The question was at which pressure the Fermi velocity of ZrWN2 (P4/mmm) came to 6.260 ×10⁵ m/s, within 0.005 ×10⁵ m/s. This was answered by LAK calculations in VASP. Before these runs, the structures had been relaxed using PBEsol. We could run the calculations at 0, 1.5, 3 and 4.5 GPa, and at no other settings.

Run 1 was made at 4.5 GPa and gave 6.330 ×10⁵ m/s. The first run had used a setting at one end of the range, and its result was too high. Only settings on one side were left, so 1.5 GPa came next. It gave 6.259 ×10⁵ m/s. This result was close enough to the target of 6.260 ×10⁵ m/s, within the tolerance, and the search was finished. For exactly 6.260 ×10⁵ m/s, interpolation between the runs gave a setting of about 1.54 GPa.